This entry searches 12 crystals of two elements for one with a mean nearest-neighbour distance of 1.41 Å, within 0.04 Å. Each candidate is calculated in turn with PBE in Quantum ESPRESSO.

The table below gives the known mean atomic mass for each candidate.

| candidate | structure | mean atomic mass (u) |
|---|---|---|
| GaBi | R-3m | 139.4 |
| ZrAg | P4/nmm | 99.5 |
| HfC | P6_3mc | 95.3 |
| FeCo2 | P-3m1 | 57.9 |
| TiSi2 | Cmcm | 34.7 |
| VO | R-3m | 33.5 |
| CuW | P4/mmm | 123.7 |
| MoB | Cmcm | 53.4 |
| V3Pb | Pm-3n | 90.0 |
| CO2 | P4_12_12 | 14.7 |
| OsS2 | Pa-3 | 84.8 |
| TcN | zinc blende | 55.5 |

Among crystals of two elements, a higher mean atomic mass has mostly gone with a larger mean nearest-neighbour distance in earlier results. That is a useful guide for picking the next candidate.

First up is ZrAg, with a result of 2.93 Å. Since the result is above the target, a crystal with a lower mean atomic mass comes next. CO2, at 14.7 u, gives 1.38 Å. This crystal is within the tolerance, and the search is complete.